I search 8 films that contain cadmium for an ionisation energy of 5.299 eV, allowing 0.040 eV. One candidate at a time, I compute the ionisation energy with PBEsol in PySCF. Here is the band gap of each candidate as known from earlier calculations.

```
candidate	crystal structure	film	band gap (eV)
Cd5Te4Se(11-20)	R3m	9.1 Å	1.4
CdSnP2(11-20)	P3m1	8.3 Å	0.7
CdSnSb2(11-20)	P3m1	9.2 Å	0.3
CdAs(010)	Pbca	11.7 Å	0.4
CdPbS2(100)	Pmn2_1	7.7 Å	1.6
CdHgSeS(11-20)	R3m	8.5 Å	1.1
Cd2SeS(11-20)	P3m1	8.4 Å	1.7
Cd2HgSeS2(11-20)	P3m1	6.3 Å	1.4
```

Earlier results for films that contain cadmium show that those with a larger band gap mostly have a higher ionisation energy. I use this to choose the next candidate.

1. First I calculate Cd2SeS(11-20): 6.010 eV.
2. Too high. I move to a smaller band gap and choose CdHgSeS(11-20) (1.1 eV), which gives 5.642 eV.
3. I draw a straight line through the last two results. It meets the target at a band gap near 0.5 eV, so I take CdAs(010), with 0.4 eV, and get 4.508 eV.
4. To bring the value up I need a larger band gap, so I calculate CdSnP2(11-20) (0.7 eV) and find 5.282 eV.

With this I have found the crystal for the target of 5.299 eV after four runs.